Using rigid-ion Morse in LAMMPS, we seek the biaxial strain in the (001) plane for which the in-plane stress of CaMgSi2O6 (C2/c) comes to -2.1 GPa, allowing a tolerance of 0.4 GPa. Because the runs could be performed only at -2, -1, +1 and +2 %, the search for the wanted value is restricted to these settings.

The first run, at +1 %, gives 1.8 GPa. The value so far was too high. Because more stretching needs more tensile stress, the next run used -1 %, which gave -2.0 GPa. That is close enough to the target of -2.1 GPa, and the search is complete after two runs.